Problem: find the biaxial strain in the (001) plane for which the mean nearest-neighbour distance of Ti3MoSi3Ge (Pm) is 2.4751 Å, within 0.0030 Å. Method: calculations with PBE, carried out in Quantum ESPRESSO. Keep in mind that the crystal can be computed at -1.5, 0, +1.5 and +3 % only.

At +1.5 %, the first calculation gives 2.5149 Å. The value so far is too high. Since stretching a crystal usually moves its atoms apart, the next setting to try is 0 %, which gives 2.4949 Å. A linear estimate based on the last two runs gives about -1.5 %. Running at the nearest setting, -1.5 %, yields 2.4739 Å. That result is close enough to 2.4751 Å, and the search stops after three runs.